The task is to bring the lattice parameter c of Nb4CN (P2_1/m) to 10.78 Å, within 0.01 Å, by changing the share of Nb replaced by Ta. Each run is a PET-OMat-S calculation in UPET. The available settings are 0, 12.5, 62.5, 87.5 and 100 %. Runs at any other setting are not possible.

We begin with 12.5 % and obtain 10.89 Å.

Too high. With only one point, the direction is unclear. A run at 0 % gives 10.90 Å.

The direction was wrong. We turn around and try 87.5 %. It gives 10.78 Å.

This meets the target. The search is over after three runs.